Task: determine the share of Si replaced by Pb for which the lattice parameter c of Si3Ge4Sn (I-42m) equals 12.5479 Å to within 0.0600 Å, using PET-OMAD-S calculations in UPET 0.3.1. Calculations can only be run at the following settings: 0, 33.3, 66.7 and 100 %.

Starting at 0 %, the calculation gives 11.3189 Å. Since the first run was already at an end of the range and came out too low, all remaining settings lie on one side. 66.7 % is next and gives 12.1221 Å. Not far enough yet. Going on to 100 % gives 12.5520 Å. That lies within the tolerance, and the search is complete after three runs.